For TiAl3 (Cu3Au type), the share of Ti replaced by Nb is sought at which the volume per atom comes to 15.599 Å³, with a tolerance of 0.009 Å³. The runs are r2SCAN calculations performed in VASP. The available runs are restricted to 0, 25, 50, 75 and 100 %, and no intermediate settings can be computed.

Starting at 25 %, the calculation returns 15.507 Å³. As the result is too low and its dependence on the setting is not yet known, a second run follows at 50 %, which yields 15.557 Å³.

A linear estimate from the last two runs gives about 71 %. Since 75 % is the nearest available setting, it is used next, yielding 15.602 Å³. This value meets the target of 15.599 Å³ within the tolerance, and no further run is needed.

The following table collects all runs described above, in chronological order.

| share replaced (%) | volume per atom (Å³) |
|---|---|
| 25 | 15.507 |
| 50 | 15.557 |
| 75 | 15.602 |